We determine the biaxial strain in the (001) plane at which the volume per atom of TiSiO4 (Cmmm) reaches 8.79 Å³ to within 0.01 Å³, using LDA calculations performed with SIESTA 5.4.2. In the present work, only the settings -1, -0.5, 0, +0.5 and +1 % were accessible to calculation.

The first run, at +0.5 %, gives 8.97 Å³. The current value is too high. As stretching a crystal usually gives it more volume, the appropriate next setting is −0.5 %, for which the calculation returned 8.85 Å³. A linear estimate based on the last two runs places the target near −1.00 %. The closest available setting is −1 %, which yields 8.79 Å³. The value thus meets the target of 8.79 Å³ within the stated tolerance, and the search ends here after three runs.